The aim here is to find the pressure that gives LaOs4Sb12 (Im-3) a density of 9.340 g/cm³, within 0.030 g/cm³. I ran the calculations with PBE in the unnamed plane-wave code. The available settings are 0, 2, 4, 6 and 8 GPa. No runs are possible between or beyond these values.

I began with a run at 4 GPa and got 9.711 g/cm³. The value so far is too high. Since pressure raises the density, I moved to 0 GPa, which gave 9.360 g/cm³. Since this lies within the tolerance, no further runs were needed. The search took two runs in total.